### A crystal with a chosen substitution energy among bismuth-doped crystals

We search 15 bismuth-doped crystals for one with a substitution energy of 8.4 eV within 0.3 eV, calculating the substitution energy with r2SCAN in the unnamed plane-wave code for one candidate at a time. We collect the distance to the site's neighbours of the candidates, taken from earlier calculations, in the following table.

```
candidate	crystal structure	defect	mean distance to neighbours (Å)
CaWO4	I4_1/a	Bi-doped, cell of 48 atoms	2.451
Si4GeSn3	P-43m	Bi-doped, cell of 32 atoms	2.747
BaZnPdSb2	P4/nmm	Bi-doped, cell of 30 atoms	2.829
IrSn2	fluorite	Bi-doped, cell of 24 atoms	2.823
SiGe	P-6m2	Bi-doped, +0.8% biaxial strain in the (0001) plane, cell of 36 atoms	2.670
In2S3	R-3c	Bi-doped, cell of 30 atoms	2.943
ZnAg2I4	Pmn2_1	Bi-doped, cell of 28 atoms	3.160
SiO2	C2/c	Bi-doped, cell of 24 atoms	2.099
GeSn2Te4	P-1	Bi-doped, cell of 35 atoms	3.138
TiO2	I4_1/amd	Bi-doped, cell of 30 atoms	2.155
BeCdGe2As4	I-4	Bi-doped, cell of 40 atoms	2.818
TaMoCN	P3m1	Bi-doped, cell of 32 atoms	2.435
Si2Ge3Sn	P3m1	Bi-doped, cell of 24 atoms	2.712
CoSi2	fluorite	Bi-doped, cell of 24 atoms	2.451
TaNO	C2/m	Bi-doped, cell of 48 atoms	2.193
```

In earlier results for bismuth-doped crystals, the substitution energy is mostly lower where the distance to the site's neighbours is larger. This guides which candidate we examine next.

We start with Bi-doped BaZnPdSb2, whose substitution energy comes out at 0.4 eV.

Since the result is too low, the next candidate has a smaller distance to the site's neighbours. For Bi-doped TiO2 (2.155 Å), we obtain 8.3 eV.

With this result, the search finds the crystal that matches the target of 8.4 eV.